At what strain along [100] under uniaxial stress does the volume per atom of AlGaIn4P6 (Cm) come to 23.74 Å³, within 0.02 Å³? To find out, calculations were run with PBEsol in VASP. Calculations are available only at the settings -3, -1.5, 0, +1.5 and +3 %.

The search begins at 0 %, where the result is 23.57 Å³.
At this stage the value was too low. It is known that stretching a crystal usually gives it more volume. The search therefore turned to +3 %, and the result was 23.81 Å³.
The last two results, joined by a straight line, point to about +2.1 %. Since the nearest available setting is +1.5 %, the next run is made there. It gives 23.69 Å³.
Although the target of 23.74 Å³ lies between the results for +1.5 % and +3 %, which are adjacent settings, neither result is within the tolerance. Of the two, +1.5 % comes closest, giving 23.69 Å³. Interpolating linearly between them, the target would be reached at about +2.1 %.